Finding the shear strain between [010] and [001] that gives TaVO5 (Pmm2) a target effective hole mass

At which shear strain between [010] and [001] does the effective hole mass of TaVO5 (Pmm2) reach 2.796 mₑ, within 0.003 mₑ? You answer this with PBE calculations in VASP 6.6.1. For this task, you pick your runs from 0, +1.5, +3 and +4.5 % and from nothing else.

The first run, at +4.5 %, gives 2.868 mₑ.

The first value is too high, and the setting behind it already lies at the edge of the range. The remaining candidates all lie on one side, and +1.5 % comes next. It yields 2.794 mₑ.

With this result the search is complete.